Searching among films that contain antimony for a given surface energy

To find a surface energy of 0.389 J/m², within 0.010 J/m², among 10 films that contain antimony, we calculate the surface energy of single candidates in turn, with PBEsol in GPAW 26.7.0. The mean nearest-neighbour distance of each candidate is known from earlier calculations and is listed below.

| candidate | crystal structure | film | mean nearest-neighbour distance (Å) |
|---|---|---|---|
| GaIn2SbAs2(100) | Imm2 | 4.3 Å | 2.5223 |
| AlInSbP(11-20) | P3m1 | 6.4 Å | 2.4630 |
| AlIn2Sb2As(11-20) | P3m1 | 8.9 Å | 2.6288 |
| Ga4SbAs3(010) | Cm | 8.2 Å | 2.4642 |
| InSb(11-20) | wurtzite | 9.2 Å | 2.7944 |
| CoSbO4(110) | Imma | 4.2 Å | 1.8636 |
| AlGa2SbAs2(010) | Imm2 | 8.3 Å | 2.4857 |
| AlGaSbAs(11-20) | P3m1 | 6.3 Å | 2.5008 |
| AlGa2Sb3(100) | Imm2 | 8.7 Å | 2.6429 |
| Al2SbP(11-20) | R3m | 6.2 Å | 2.4252 |

Earlier results for films that contain antimony show that those with a larger mean nearest-neighbour distance mostly have a lower surface energy. We use this to guide the choice. Our first candidate, AlInSbP(11-20), has a surface energy of 0.594 J/m². The value lies above the target. Moving to a larger mean nearest-neighbour distance, we calculate InSb(11-20), whose mean nearest-neighbour distance is 2.7944 Å, and get 0.389 J/m². That is close enough to the target of 0.389 J/m², so this crystal is our answer.